A band gap of 2.2 eV, within 0.1 eV, is sought among 12 films that contain zinc. Candidates are calculated one after another with PBEsol in VASP. The following table shows the mean nearest-neighbour distance for each candidate, taken from earlier calculations.

| candidate | crystal structure | film | mean nearest-neighbour distance (Å) |
|---|---|---|---|
| Zn5Se4S(100) | I-4m2 | 7.9 Å | 2.36 |
| Mg9Zn6Sn5(0001) | – | 13 Å, Zn at the surface | 2.90 |
| MgZn2CdO4(010) | Cm | 6.6 Å | 1.94 |
| TiZn(110) | CsCl type | 10.9 Å | 2.68 |
| Zr4ZnPt(100) | C2/m | 5.4 Å | 2.75 |
| Mg2Zn(001) | – | 14 Å, Mg at the surface | 2.76 |
| ZnS(10-10) | wurtzite | 16.4 Å | 2.29 |
| Mg2ZnS3(11-20) | P-3m1 | 5.4 Å | 2.47 |
| ZnBe3O4(110) | Amm2 | 3.9 Å | 1.58 |
| SrZn2Sb2(10-11) | P-3m1 | 13.8 Å | 2.77 |
| Zn2SeS(11-20) | P3m1 | 3.9 Å | 2.27 |
| TiZnO3(0001) | R-3 | 9.2 Å | 1.89 |

The search was guided by earlier results for films that contain zinc. In these, the band gap is mostly smaller where the mean nearest-neighbour distance is larger. First, TiZnO3(0001) is tried. It gives a band gap of 3.1 eV. The result is too high. The next crystal, ZnS(10-10), has a larger mean nearest-neighbour distance of 2.29 Å. It yields 2.2 eV. The value for ZnS(10-10) is 2.2 eV, which meets the target of 2.2 eV. Two runs were needed.